At what biaxial strain in the (001) plane does the band gap of K2Te (antifluorite) come to 2.196 eV, within 0.001 eV? Calculations with PBEsol in Elk provide the answer. Only a fixed set of settings could be run, namely -2, -1, 0, +1 and +2 %.

My first calculation was made at +1 % and gave 2.146 eV. Too low a value and no indication of direction led to a second run, at -1 %, which yielded 2.193 eV. The last step went the right way but not far enough, so I continued to -2 %, which gave 2.196 eV. This falls within the tolerance, and the search was complete.